Which of 13 crystals that contain cadmium has an effective electron mass of 0.08 mₑ, within 0.02 mₑ? To answer this, candidates are calculated one after another using PBEsol in Quantum ESPRESSO 7.5.

The candidates and their band gap, as obtained in earlier calculations, are tabulated below.

| candidate | band gap (eV) |
|---|---|
| MgZnCd2O4 (Cmc2_1) | 0.5 |
| Mg3Cd3SeS5 (P3m1) | 1.6 |
| Zn6CdO7 (Imm2) | 0.4 |
| Cd2PbS3 (I-4m2) | 1.2 |
| Cd2BiSbO6 (R3) | 1.6 |
| ZnAl4CdO8 (F-43m) | 3.2 |
| MgZn3Cd2O6 (Cm) | 0.4 |
| K6ZnCdH10 (I-42m) | 3.4 |
| Be4CdSe5 (I-4m2) | 2.2 |
| ZnCdSi2As4 (I-4) | 0.8 |
| Mg4CdO5 (I4/mmm) | 1.3 |
| Zn8Cd2TeSeS8 (Pm) | 0.6 |
| BeCdSeS (Pmm2) | 1.5 |

Among crystals that contain cadmium, a larger band gap has mostly gone with a larger effective electron mass in earlier results. This trend is used to choose which candidate to try.

Starting with MgZnCd2O4 gives an effective electron mass of 0.13 mₑ.

The result lies above the target. The next choice, Zn6CdO7, has a smaller band gap of 0.4 eV and gives 0.08 mₑ.

This crystal is therefore the one being looked for.